The task: find which of 11 crystals that contain lead reaches a formation energy of -1.2960 eV/atom, within 0.1000 eV/atom, calculating one candidate at a time with PBEsol in the unnamed code. Earlier calculations supply the following values of mean nearest-neighbour distance:

```
candidate    structure  mean nearest-neighbour distance (Å)
Pb2SO5            C2/m                                 1.79
Pb6Te3SeS2        Pmmm                                 3.09
ThPbI5Br            Cc                                 2.99
Ti2SnPbO6         I4mm                                 1.96
Th2Pb2IBr11         P1                                 2.86
Pb2TeSe           C2/m                                 3.08
SnPb3            I-42d                                 3.12
SiPbO4           F-43m                                 1.68
BaPb5           P6/mmm                                 3.32
Sn3Pb            I-42d                                 3.03
ZrAl2PbO6          R32                                 1.97
```

For crystals that contain lead, earlier results link a larger mean nearest-neighbour distance to a higher formation energy in most cases, which guides the choice of candidate.

1. The first candidate is Pb6Te3SeS2, with a formation energy of -0.3947 eV/atom.
2. This is above the target. A candidate with a smaller mean nearest-neighbour distance should help, and ThPbI5Br has one, at 2.99 Å. Its result is -1.2348 eV/atom.

That meets the target of -1.2960 eV/atom, and the search stops after two runs.